## Screening of crystals of space group Pm-3m for a target effective hole mass

Which of 13 crystals of space group Pm-3m has an effective hole mass of 2.30 mₑ, to within 0.08 mₑ, is determined by calculating one candidate after another with PBE in VASP 6.6.1. Values of minimum direct gap from earlier calculations are given below for all candidates.

```json
[
  {"candidate": "Sr3PbF8", "minimum direct gap (eV)": 5.728},
  {"candidate": "Ag4I3Cl", "minimum direct gap (eV)": 2.071},
  {"candidate": "Sc3InN4", "minimum direct gap (eV)": 0.728},
  {"candidate": "Ba4TeSe3", "minimum direct gap (eV)": 1.891},
  {"candidate": "ScAl3N4", "minimum direct gap (eV)": 2.093},
  {"candidate": "Ba3CaH8", "minimum direct gap (eV)": 0.613},
  {"candidate": "Ba3SrO4", "minimum direct gap (eV)": 2.131},
  {"candidate": "Zn3CdF8", "minimum direct gap (eV)": 3.127},
  {"candidate": "Ba4Se3S", "minimum direct gap (eV)": 2.064},
  {"candidate": "K4I3Cl", "minimum direct gap (eV)": 4.028},
  {"candidate": "Ca3PF3", "minimum direct gap (eV)": 2.343},
  {"candidate": "Ca3PbF8", "minimum direct gap (eV)": 5.667},
  {"candidate": "Na4Br3Cl", "minimum direct gap (eV)": 4.258}
]
```

The choice of the next candidate was guided by earlier results for crystals of space group Pm-3m, according to which the effective hole mass mostly rises with the minimum direct gap.

Starting with Sr3PbF8, a value of 2.63 mₑ is obtained. This result is too high, so a crystal with a smaller minimum direct gap is taken next: Ca3PbF8, with a minimum direct gap of 5.667 eV. It gives 2.32 mₑ. This is within the tolerance of the target, 2.30 mₑ, and this crystal is therefore identified as the one sought. The search ended after two runs.